Using PBEsol in GPAW, I search for the pressure at which the lattice parameter b of Al3InP4 (Pm) equals 3.9138 Å, within 0.0010 Å. For this question, I am limited to 0, 0.5, 1 and 1.5 GPa.

I begin at 0 GPa, which gives 3.9304 Å.
My result is too high at this point. Since pressure usually shortens the lattice parameters, the next setting should be 0.5 GPa. It gives 3.9223 Å.
If I draw a straight line through the last two results, it meets the target near 1.02 GPa. I run the closest available setting, 1 GPa, and obtain 3.9145 Å.
This is within the tolerance, so the search ends here.

Here, in the order in which I made them, are all the runs discussed so far.

```
pressure (GPa)	b (Å)
0	3.9304
0.5	3.9223
1	3.9145
```